Wanted is the biaxial strain in the (001) plane at which the mean nearest-neighbour distance of Sn2SeS3 (Ima2) comes to 2.6258 Å, give or take 0.0005 Å. The answer comes from calculations with PET-OMat-S in UPET 0.3.1. The available settings are limited to -1, -0.5, 0, +0.5 and +1 %.

The search starts at 0 %. The result is 2.6243 Å. So far the value is too low. It is known that stretching a crystal usually moves its atoms apart. This points to +0.5 % as the next setting. The result is 2.6260 Å. This is within the tolerance. The search ends. The runs, interpolated, place exactly 2.6258 Å near +0.441 %.